For AlBiO3 (R3m), the in-plane stress should be −12.372 GPa, within 1.000 GPa. Which biaxial strain in the (0001) plane gives this? LDA calculations in SIESTA are used to find out. The available settings are -2.4, -1.2, +1.2 and +2.4 %, and no others.

First run: +1.2 %. Result: 4.939 GPa. The result is too high. Recall that more stretching needs more tensile stress. We therefore try −2.4 % and get −11.851 GPa. The result is close enough to −12.372 GPa. The search ends after two runs.